Sc3BiO6 (R3): determination of the strain along [0001] under uniaxial stress that yields a target minimum direct gap

For Sc3BiO6 (R3), the strain along [0001] under uniaxial stress is varied until the minimum direct gap comes within 0.01 eV of 3.15 eV, with each setting calculated in FLEUR MaX-R8.1 at the PBE level. These calculations were performed on structures that had already been relaxed at the PBEsol level. Only the settings 0, +0.5, +1 and +1.5 % are available for runs.

Starting at 0 %, the first result is 3.09 eV. The first run was made at the extreme setting of the range, and the value obtained there was too low. Only settings on one side remain, so +1 % is run next. It gives 3.14 eV. At +1 %, the calculated value of 3.14 eV is sufficiently close to the target, so no further runs are needed.